The density of Li2O (antifluorite) depends on the pressure. The setting at which it reaches 2.030 g/cm³, within 0.004 g/cm³, is located here by calculations with rigid-ion Morse in LAMMPS 22 Jul 2025. Calculations can be performed only at the following settings: 0, 1.5, 3, 4.5 and 6 GPa.

The search begins at 0 GPa, where the value obtained is 2.008 g/cm³. The next run uses 3 GPa and gives 2.054 g/cm³. This setting was chosen because the value so far was too low, and pressure raises the density.

On a linear estimate from the preceding two runs, the target should be met near 1.4 GPa. The next run is at 1.5 GPa, the nearest setting available, and gives 2.031 g/cm³. This value lies within the tolerance, so no further runs are needed.